We look for the thickness of a film with (111) faces at which the mean nearest-neighbour distance of SrF2 (fluorite) reaches 2.463 Å, within 0.001 Å, using PBEsol in GPAW 26.7.0. The available settings are 6.7, 10, 13.3 and 16.6 Å, and runs are limited to these.

First, at 13.3 Å: 2.483 Å. The value is above the target. With only one point, the direction is unclear, so we try 6.7 Å and get 2.463 Å. This lies within the tolerance of the target, so the search ends after two runs.